The question in this part is which of 12 crystals that contain carbon has a formation energy of -0.95 eV/atom, within 0.04 eV/atom, where the formation energy is calculated for one candidate at a time with PBE in Quantum ESPRESSO. For each of the candidates, the mean nearest-neighbour distance had already been calculated previously, and the values are listed below.

```
candidate	structure	mean nearest-neighbour distance (Å)
Ta2Ru2CN3	P3m1	2.04
SiC	wurtzite	1.89
VSiC2	P6_3mc	1.91
HfSiC2	P-4m2	2.01
Ti4AlC3	P6_3/mmc	2.20
MoSi2C3	Imm2	1.91
Hf6TaC7	R-3m	2.30
Mn3GaC	Pm-3m	2.06
HfTi2WC4	C2/m	2.18
HfTi3WC5	R3m	2.19
Nb4BCS2	P-3m1	2.33
Hf2Ti3C2N3	R3m	2.19
```

Earlier results for crystals that contain carbon show that those with a larger mean nearest-neighbour distance mostly have a lower formation energy, and this trend was used to guide the choice of candidates.

The search begins with VSiC2, for which the calculation gives 0.07 eV/atom. Since the result is too high, I chose a crystal with a larger mean nearest-neighbour distance next, namely Ti4AlC3 (2.20 Å), and it gives -0.84 eV/atom. Because the last result is too high, Hf6TaC7 was taken next, as its mean nearest-neighbour distance of 2.30 Å is larger, and the calculation gives -0.96 eV/atom. That is within the tolerance, which identifies this crystal as the one being searched for.